Finding the pressure that gives TaVS5 (I4mm) its target mean nearest-neighbour distance

Goal: find the pressure at which the mean nearest-neighbour distance of TaVS5 (I4mm) reaches 2.175 Å, within 0.002 Å. We run PBEsol calculations in VASP. We can run the calculations only at 0, 1, 2, 3 and 4 GPa.

We start at 0 GPa and get 2.210 Å. So far the value is too high, and pressure usually brings the atoms closer together. This points to 1 GPa as the next setting. It gives 2.198 Å. We fit a straight line to the last two runs, which hits the target near 2.9 GPa. The run at 3 GPa, closest to that, gives 2.175 Å. That is within the tolerance. The search takes three runs in total.